Here I look among 8 crystals of space group Cmmm that contain palladium for one with a net spin moment per atom of 1.105 μB within 0.050 μB, calculating each candidate in turn with PBEsol in Quantum ESPRESSO. The table below shows the density of states near the Fermi level for every candidate, taken from earlier calculations.

```json
[
  {"candidate": "Ni3Pd", "DOS within 0.2 eV of the Fermi level (states/eV per atom)": 1.63},
  {"candidate": "MnFePdPt", "DOS within 0.2 eV of the Fermi level (states/eV per atom)": 0.95},
  {"candidate": "Mn3AuPd2", "DOS within 0.2 eV of the Fermi level (states/eV per atom)": 0.60},
  {"candidate": "MnNi2Pd2Pt3", "DOS within 0.2 eV of the Fermi level (states/eV per atom)": 1.36},
  {"candidate": "Fe2PdPt", "DOS within 0.2 eV of the Fermi level (states/eV per atom)": 0.64},
  {"candidate": "Fe2Ni2PdPt3", "DOS within 0.2 eV of the Fermi level (states/eV per atom)": 0.84},
  {"candidate": "FePd3", "DOS within 0.2 eV of the Fermi level (states/eV per atom)": 0.97},
  {"candidate": "Ni2PdPt", "DOS within 0.2 eV of the Fermi level (states/eV per atom)": 1.56}
]
```

In earlier results for crystals of space group Cmmm that contain palladium, the net spin moment per atom is mostly smaller when the density of states near the Fermi level is higher. This tells me which candidate to try.

I start with MnFePdPt, whose net spin moment per atom comes out as 1.808 μB.

Too high. I move to a higher density of states near the Fermi level and choose MnNi2Pd2Pt3 (1.36 states/eV per atom), which gives 0.668 μB.

Since that falls short, I pick FePd3, with the lower density of states near the Fermi level of 0.97 states/eV per atom. Its result is 1.030 μB.

I made three runs in total. Taken together with the guiding rule, they narrow the density of states near the Fermi level of the wanted crystal to the range between 0.95 states/eV per atom and 0.97 states/eV per atom. Among the candidates still untried, none has a density of states near the Fermi level there, so I end the search without a result. The closest value was 1.030 μB, for FePd3.